**Search over share of Ac replaced by La for the target volume per atom of Ac (fcc)**

This search looks for the share of Ac replaced by La at which the volume per atom of Ac (fcc) comes to 37.31 Å³, within 0.50 Å³, using r2SCAN in VASP. The available runs cover 0, 25, 50, 75 and 100 % and no other settings.

The first run, at 25 %, gives 44.01 Å³. To find the direction after a result above the target, we run at 0 % and obtain 46.40 Å³. A straight line through the last two runs reaches the target at about 95 %. The nearest available setting is 100 %, which gives 37.24 Å³. That is within the tolerance, which ends the search after three runs.